Target: an electron affinity of 1.197 eV, within 0.100 eV, among 11 films with (11-20) faces. Candidates are calculated sequentially with PBE0@PBE in GPAW. The geometries used here were obtained from an earlier relaxation with PBEsol.

Each candidate's band gap has already been calculated. The values are summarised in the table below.

```json
[
  {"candidate": "MgCdTe2(11-20)", "crystal structure": "P3m1", "film": "9.2 Å", "band gap (eV)": 3.525},
  {"candidate": "CsRb2K3Br6(11-20)", "crystal structure": "–", "film": "7 Å, Rb at the surface", "band gap (eV)": 5.736},
  {"candidate": "AlBAs2(11-20)", "crystal structure": "R3m", "film": "5.5 Å", "band gap (eV)": 1.598},
  {"candidate": "ZnCdTe2(11-20)", "crystal structure": "R3m", "film": "8.9 Å", "band gap (eV)": 3.067},
  {"candidate": "LaYO3(11-20)", "crystal structure": "P3m1", "film": "7.6 Å", "band gap (eV)": 4.990},
  {"candidate": "Zn3TeSeS(11-20)", "crystal structure": "P3m1", "film": "8.1 Å", "band gap (eV)": 3.517},
  {"candidate": "Al2Ga5In3N10(11-20)", "crystal structure": "–", "film": "8 Å, Al at the surface", "band gap (eV)": 2.854},
  {"candidate": "Ca2BrCl3(11-20)", "crystal structure": "P-6m2", "film": "7.1 Å", "band gap (eV)": 6.182},
  {"candidate": "Si(11-20)", "crystal structure": "P6_3/mmc", "film": "7.7 Å, H-capped", "band gap (eV)": 2.989},
  {"candidate": "AlAs(11-20)", "crystal structure": "wurtzite", "film": "6.0 Å", "band gap (eV)": 2.287},
  {"candidate": "K4ZnAs2(11-20)", "crystal structure": "R-3m", "film": "8.5 Å", "band gap (eV)": 1.480}
]
```

The search draws on a trend seen in earlier results for films with (11-20) faces, where a larger band gap mostly comes with a smaller electron affinity.

The calculation for Zn3TeSeS(11-20), the first candidate, yields an electron affinity of 2.938 eV. Too high. The next choice is CsRb2K3Br6(11-20), whose band gap of 5.736 eV is larger, and it yields 1.181 eV. That matches the target within the tolerance, and the search stops.